We search for the biaxial strain in the (0001) plane that brings the minimum direct gap of WMoTe3Se (P3m1) to 1.39 eV within 0.01 eV, using HSE06 in VASP. We take the crystal structures as relaxed with rev-vdW-DF2 and do not relax them again. Runs are available at -2.4, -1.6, -0.8 and 0 % and at no other setting.

Our first run uses 0 % and returns 1.11 eV. With the first run at an end setting already too low, the search continues in the one direction left open. It tries -0.8 % and obtains 1.20 eV. A straight line through the last two runs reaches the target at about -2.49 %. The nearest available setting, -2.4 %, gives 1.39 eV. The result lies within the tolerance, which ends the search after three runs.